## Screening films with (0001) faces for a target ionisation energy

The goal was to identify which of 13 films with (0001) faces has an ionisation energy of 9.579 eV to within 0.200 eV. For this purpose, the ionisation energy was calculated with HSE06@PBE in GPAW, one candidate after another. Structural relaxation had been carried out separately with r2SCAN before the properties were computed. Values of the band gap for all candidates are available from earlier calculations and are listed below.

| candidate | crystal structure | film | band gap (eV) |
|---|---|---|---|
| LaCl3(0001) | P6_3/m | 6.6 Å | 6.452 |
| C(0001) | P6_3/mmc | 8.3 Å, H-capped | 3.231 |
| SiO2(0001) | P3_221 | 5.5 Å | 5.502 |
| SiSn(0001) | P-6m2 | 20.9 Å, H-capped | 0.738 |
| ZnSnO3(0001) | R-3 | 14.0 Å | 3.632 |
| Lu2S3(0001) | R-3c | 12.0 Å | 3.417 |
| SnO2(0001) | P3_221 | 10.4 Å | 3.446 |
| GeO2(0001) | P3_221 | 7.6 Å | 4.627 |
| Si3As3N(0001) | P6_3/m | 3.8 Å | 2.873 |
| Si2Ge2F(0001) | – | 13 Å, H-capped, F at the surface | 1.148 |
| MgSiO3(0001) | R-3 | 9.1 Å | 5.400 |
| Si2Ge2H(0001) | – | 13 Å, H-capped, H at the surface | 1.291 |
| Si3N4(0001) | P6_3/m | 4.4 Å | 2.697 |

Since earlier results for films with (0001) faces show that a higher ionisation energy is mostly found where the band gap is larger, the search was directed accordingly.

The search started with Si2Ge2F(0001), whose ionisation energy comes out as 7.495 eV. This is below the target, so we turned to a crystal with a larger band gap, namely C(0001) (3.231 eV), which gives 3.892 eV. The result for C(0001) did not follow the expected trend and moved away from the target, a reminder that the band gap is not all that matters. The search went on from there. As the value lies below the target, the search continued with SiO2(0001), which has a larger band gap of 5.502 eV and gives 9.622 eV. With agreement within the tolerance, this crystal is the one sought, found after three runs.